I looked for a crystal among 11 crystals that contain manganese whose shear modulus is 72 GPa, allowing 3 GPa either way, using MACE-MPA-0 in MACE 0.3.16 on one candidate at a time.

From earlier calculations I already have the volume per atom for every candidate, listed below.

| candidate | volume per atom (Å³) |
|---|---|
| Mn3NiTe4 (C2/m) | 22.016 |
| MnCo4W3P4 (Pm) | 11.757 |
| MnAl2Mo3 (P4mm) | 14.593 |
| MnFe2Ni (P4/mmm) | 11.155 |
| Mn3AlIr4 (Im-3m) | 14.031 |
| YMn6Ge5Sn (P-6m2) | 15.255 |
| MnFeB2 (I-4m2) | 7.745 |
| Mn3Ni8Pt (C2/m) | 11.939 |
| MnPbTe2 (C2/m) | 29.760 |
| Mn3Co3AsP2 (P-62m) | 11.951 |
| Mn2Ni4PdPt (Pmmm) | 12.803 |

In earlier results for crystals that contain manganese, the volume per atom and the shear modulus mostly move in opposite directions, with a larger volume per atom usually meaning a lower shear modulus. This guides my choice.

1. For Mn3NiTe4, the first candidate, I get 20 GPa.
2. That is too low, so I take a crystal with a smaller volume per atom: MnAl2Mo3, with 14.593 Å³. It gives 73 GPa.

So this is the one, found after two runs.